Which of 12 crystals of space group I-4m2 has a minimum direct gap of 0.916 eV, within 0.200 eV? This was determined by calculating the minimum direct gap of one candidate at a time in GPAW 26.7.0 with HSE06@PBE. The crystal structures had been relaxed beforehand with r2SCAN, a different method from the one used here.

The known values of mean atomic mass for all candidates are given in the following table.

| candidate | mean atomic mass (u) |
|---|---|
| ZnCd2Se3 | 87.85 |
| AlGa2P3 | 43.23 |
| CaMgNF | 24.35 |
| SiGe2 | 57.78 |
| MgHg2Te3 | 134.71 |
| AlGa2N3 | 34.74 |
| AlGa2As3 | 65.20 |
| LaTaSiGeO8 | 45.71 |
| Cd3Se2S | 87.87 |
| Hf2SiSnO8 | 52.65 |
| ZnCd2Se2S | 80.03 |
| CaMgHN | 19.85 |

Since earlier results for crystals of space group I-4m2 show that a smaller minimum direct gap is mostly found together with a higher mean atomic mass, the candidates were chosen accordingly.

ZnCd2Se2S was calculated first and gives 1.698 eV. The value is too high. A candidate with a higher mean atomic mass, ZnCd2Se3 at 87.85 u, was calculated next and yields 1.528 eV. This is too high, so a crystal with a higher mean atomic mass is taken next: Cd3Se2S, with a mean atomic mass of 87.87 u. It gives 1.491 eV. As the result is above the target, MgHg2Te3 was chosen next for its higher mean atomic mass (134.71 u). This gives 0.839 eV. A value of 0.839 eV is found for MgHg2Te3, which meets the target. Four runs were made.